Searching crystals of three elements for a given band gap

Here the task is to find, among 14 crystals of three elements, a crystal whose band gap is 4.739 eV, with a tolerance of 0.200 eV. Each candidate is calculated separately with HSE06, running VASP. I should add that the structures themselves were relaxed earlier with r2SCAN, not with the method used for these values. For every candidate the mean atomic mass is known in advance, as the following table shows.

```
candidate	structure	mean atomic mass (u)
Ba2Ag2O3	C2/m	76.91
AlInP2	I-42d	50.94
Mg2AuN	R3m	64.90
LiTaO3	R3c	47.18
AlGa5N6	R3	38.30
InBO3	R-3c	34.73
HfTi3O8	Immm	37.51
MgGeO3	R-3	28.99
SrSnO3	Pnma	50.87
AlAgSe2	R3m	73.20
Ge3Se4O2	P1	62.86
Cd2HgS3	P3m1	86.93
ScPO4	Cmmm	23.32
Al3InSb4	I-42m	85.35
```

For crystals of three elements, I know from earlier results that the band gap mostly falls as the mean atomic mass rises. Where I need a smaller band gap, I pick a candidate whose mean atomic mass is higher.

Starting with AlGa5N6, I get 3.589 eV. The result is too low. The next candidate should have a lower mean atomic mass, so I take MgGeO3, with 28.99 u, and obtain 5.951 eV. Drawing a straight line through the two latest points, I expect the target at a mean atomic mass of about 33.77 u. I take InBO3, at 34.73 u, the nearest one left, and obtain 4.734 eV. This is close enough to the target of 4.739 eV, so I stop here with this crystal after three runs.